## Determination of the strain along [001] under uniaxial stress that yields a target minimum direct gap in BaTiSnPbO6 (F-43m)

This section determines the strain along [001] under uniaxial stress at which the minimum direct gap of BaTiSnPbO6 (F-43m) equals 2.532 eV to within 0.010 eV, using PBE calculations in CP2K 2026.2. The available runs are restricted to -2.4, -1.2, 0, +1.2 and +2.4 %, and no intermediate settings can be computed.

Starting at 0 %, the calculation returns 2.619 eV. The value exceeds the target. Since one run does not indicate the direction of change, a second calculation is made at +1.2 %. It gives 2.560 eV.

The last step went in the right direction but not far enough. The next run, at +2.4 %, further along, gives 2.500 eV. No available setting meets the tolerance. The neighbouring settings +1.2 % and +2.4 % bracket the target of 2.532 eV, and of these +1.2 % comes closest, with 2.560 eV. Interpolating linearly between them gives an estimate of about +1.8 %.